Question for this entry: which of the 10 crystals of space group C2/m that contain selenium reaches an effective hole mass of 0.233 mₑ (within 0.030 mₑ)? Each candidate gets its own rev-vdW-DF2 calculation in VASP 6.6.1. Listing the band gap of each candidate, taken from calculations done before:

```
candidate	band gap (eV)
InSe	0.595
WMoTeSe3	0.690
P2TeSeS	0.488
WMoSe4	0.867
GaSe	0.507
W2Se3S	0.898
W2TeSe3	0.812
AlSe	1.262
Sc4Te3Se3	0.430
ZrHf4Se10	0.294
```

Earlier results for crystals of space group C2/m that contain selenium show that those with a larger band gap mostly have a larger effective hole mass. I use this to choose the next candidate. Candidate 1 is GaSe. Result: 0.286 mₑ. Too high. I moved to P2TeSeS, whose band gap is smaller (0.488 eV), and got 0.354 mₑ. Against the rule of thumb, P2TeSeS took the result further from the target, which shows the band gap is not all that matters. To bring the value down I chose Sc4Te3Se3, whose band gap of 0.430 eV is smaller. Its result is 0.236 mₑ. Good enough: this crystal meets the target, and it took three runs.